### Picking out one of the crystals of space group R3c by its band gap

Which of 9 crystals of space group R3c has a band gap of 3.522 eV, within 0.200 eV? We calculate the band gap with WC in SIESTA, one candidate at a time. PBEsol supplies the relaxed structures on which these calculations rest.

For each candidate, the table gives the known mean atomic mass.

```
candidate  mean atomic mass (u)
AlGaO3                     28.9
RuSbO3                     54.2
RuBiO3                     71.6
VRuO3                      40.0
LiNbO3                     29.6
AlBiO3                     56.8
ScAlO3                     24.0
AlInO3                     38.0
LiTaO3                     47.2
```

For crystals of space group R3c, earlier results link a higher mean atomic mass to a smaller band gap in most cases. We let this steer the search.

The first candidate is ScAlO3. It gives 4.717 eV.

The value is too high. Next comes AlInO3, whose mean atomic mass of 38.0 u is higher, and it gives 2.398 eV.

Joining the last two results with a straight line, we expect the target near a mean atomic mass of 31.2 u. The nearest candidate left is LiNbO3, with 29.6 u. It yields 3.390 eV.

This is the crystal we are looking for, so the search stops here.